### Finding a crystal of the required minimum direct gap among crystals that contain lead

This search goes through 9 crystals that contain lead one at a time, calculating the minimum direct gap with BLYP in Quantum ESPRESSO 7.5, until one reaches 2.45 eV within 0.08 eV. The geometries used here come from an earlier relaxation with PBE. The mean atomic mass is available for all the candidates, as follows.

```
candidate  structure  mean atomic mass (u)
ZrTiPb2O6       P4mm                    65
TiSnPb2O6       P4mm                    68
Pb2TeSe       P4/mmm                   155
Pb4TeSeS2        R3m                   137
Cd2PbF6       I4/mmm                    61
Pb4Se3S        Pm-3m                   137
ZrTiPb2O6       Pmm2                    65
WSi2PbO8          Pm                    48
HfTiPb2O6       P4mm                    74
```

Previous results suggest that, for crystals that contain lead, the minimum direct gap is mostly smaller where the mean atomic mass is higher. Candidates are picked with this in mind.

First up is Pb2TeSe, which gives 0.31 eV.

The value falls short, so we pick HfTiPb2O6, with a lower mean atomic mass of 74 u. Result: 2.22 eV.

As the result is below the target, the next candidate should have a lower mean atomic mass. ZrTiPb2O6 (P4mm), at 65 u, comes out at 2.49 eV.

That matches the target of 2.45 eV. Search closed after three runs.